Calculations with r2SCAN in VASP were used to find the biaxial strain in the (110) plane giving GaCuSe2 (I-42d) a band gap of 0.52 eV, within 0.01 eV. Runs were possible only at the following settings: -1.6, -0.8, 0, +0.8 and +1.6 %.

At +1.6 %, the first run gave 0.48 eV. After the first run at an extreme setting gave a value that was too low, the search was limited to settings on one side. The result for 0 % was 0.56 eV. The last two runs, joined by a straight line, met the target near +0.80 %. The next run used +0.8 %, as near as was available, and gave 0.52 eV. This was close enough to 0.52 eV, and the search was closed after three runs.